Target: an effective electron mass of 0.28 mₑ, within 0.01 mₑ. Candidates: 11 crystals that contain selenium. Method: LDA in GPAW with local orbitals, one candidate per run. The crystal structures had been relaxed with PBE+D3(BJ) before these calculations. Values of band gap for each candidate, from earlier calculations, are listed below.

```
candidate	structure	band gap (eV)
Al4Te2SeS	Cm	0.713
Ga4Te2SeS	Cm	0.429
BiAsTeSe2	R3m	0.375
W4Te3Se5	P3m1	0.551
WSeS	P-3m1	0.649
Al3Ga5Se8	P3m1	0.909
Al4Se3S	P3m1	1.075
WMoSe2S2	P-6m2	0.772
Sn3Se4S2	Cm	0.437
Sn3SeS5	P3m1	0.679
W3MoSe2S6	Cm	0.759
```

For crystals that contain selenium, earlier results indicate that a larger band gap mostly goes with a larger effective electron mass. The next candidate is chosen on this basis. Starting with W4Te3Se5, the result is 0.47 mₑ. Above target. Next is BiAsTeSe2, with a smaller band gap (0.375 eV). Result: 0.12 mₑ. A linear estimate from the last two results gives a band gap of roughly 0.455 eV. The closest remaining candidate is Sn3Se4S2 (0.437 eV), with a result of 0.28 mₑ. This is the required crystal. The search is complete after three runs.